At which strain along [100] under uniaxial stress does the mean nearest-neighbour distance of HfTiSi4 (Amm2) reach 2.5409 Å, within 0.0010 Å? Calculations with PBE in CP2K answer this. We can compute the crystal only at -0.75, 0, +0.75 and +1.5 %.

The search opens at 0 % with a result of 2.5347 Å. So far the result is too low, and physics points the way: stretching a crystal usually moves its atoms apart. The search therefore tries +1.5 % and obtains 2.5483 Å. A linear estimate places the target around +0.68 %. We take the nearest setting, +0.75 %, and obtain 2.5414 Å. This one is within the tolerance, and the search finishes.